### A search over share of Pb replaced by Sn for the wanted transverse speed of sound of PbTe (rock salt)

Take PbTe (rock salt). We change its share of Pb replaced by Sn until the transverse speed of sound is 1.785 km/s, within 0.010 km/s. The calculations are PBE, done in VASP 6.6.1. There are runs at 0, 25, 50 and 75 %. Those are the only settings we can use.

At 0 %, the first run gives 1.752 km/s. At the extreme setting used first, the computed value is too low. The remaining settings lie on a single side, and 50 % is taken next. It gives 1.907 km/s. The runs at 0 % and 50 % enclose the target. So 25 %, lying between them, comes next. It gives 1.824 km/s. We have bracketed 1.785 km/s between 0 % and 25 %. There is no setting between these two. Neither result is close enough. The best we have is 0 %, at 1.752 km/s. Interpolating linearly, the target would sit at about 11 %.